To find the biaxial strain in its plane at which CdI2 (single layer) attains a band gap of 2.417 eV, within 0.008 eV, we performed a series of WC calculations with FLEUR MaX-R8.1. The crystal structures used in these calculations had been relaxed beforehand with r2SCAN. Since runs are possible only at -2, -1, 0, +1 and +2 %, the answer is restricted to these values.

The search started from +1 %, which gives a value of 2.460 eV. Being too high, this result called for a second run to establish the direction of change. At +2 %, we obtain 2.490 eV. Drawing a straight line through the last two points suggests that the target is reached at roughly -0.4 %. At the nearest available setting, 0 %, the calculation yields 2.422 eV. This value lies within the tolerance, so the search was complete after three runs.